**Share of Sb replaced by P required for a target Poisson's ratio in ScSb (rock salt)**

The aim is to find the share of Sb replaced by P at which ScSb (rock salt) has a Poisson's ratio of 0.2632, to within 0.0010. Calculations were performed with PBEsol using Quantum ESPRESSO 7.5. Results exist for the settings 0, 25, 50, 75 and 100 % only. Intermediate settings were not computed.

The first run, at 25 %, gives 0.2660.

The result lies above the target. To establish the direction, a second calculation is performed at 50 %, which yields 0.2612.

No setting meets the tolerance. The target of 0.2632 lies between the results for the neighbouring settings 25 % and 50 %, but neither is close enough. The closer of the two is 50 %, with 0.2612. A straight line between the two results reaches the target at about 40 %.